The aim is a uniaxial stress of 1.739 GPa for Au3Pd (Cu3Au type), within 0.200 GPa, and the strain along [001] under uniaxial stress needed for it is determined by calculation (PBEsol, VASP). For this question, results can be obtained at -3, -1.5, +1.5 and +3 % only.

A first run was made at -3 %, giving -1.358 GPa. The result so far is too low. Given that more stretching needs more tensile stress, the appropriate next setting is -1.5 %, and the value obtained with it is -0.775 GPa. Since the last step moved in the right direction but fell short, a run further on, at +1.5 %, was made and gave 0.854 GPa. According to a straight line through the last two points, the target lies at about +3.1 %. A run at the nearest setting, +3 %, yielded 1.800 GPa. A value of 1.800 GPa, obtained at +3 %, meets the target of 1.739 GPa, so no further runs were needed after four runs.